For a set of 9 crystals that contain copper, the task is to find one with an elastic constant C33 of 170.09 GPa, within 6.00 GPa. Candidates are calculated one by one with EAM in LAMMPS 22 Jul 2025.

Earlier calculations provide the mean nearest-neighbour distance of each candidate, as listed below.

| candidate | mean nearest-neighbour distance (Å) |
|---|---|
| CoNi2Cu (P3m1) | 2.50 |
| TiTaCu2Ag (I4mm) | 2.72 |
| CoCu2Ag (P4/mmm) | 2.57 |
| Ni3Cu4 (I4/mmm) | 2.52 |
| AlCu3Pt (R3m) | 2.60 |
| TaAl6Cu (P4/mmm) | 2.80 |
| Al4Cu (R-3m) | 2.75 |
| Mg2Cu3Au (R-3m) | 2.72 |
| AlCuPt6 (P4/mmm) | 2.71 |

The choice was guided by earlier results for crystals that contain copper, among which those with a larger mean nearest-neighbour distance mostly have a lower elastic constant C33.

1. The first calculation, for Ni3Cu4, gives 197.40 GPa.
2. The result is above the target, so we choose a crystal with a larger mean nearest-neighbour distance, namely AlCu3Pt (2.60 Å). It gives 174.15 GPa.

This is within the tolerance, and the search ended after two runs with this crystal.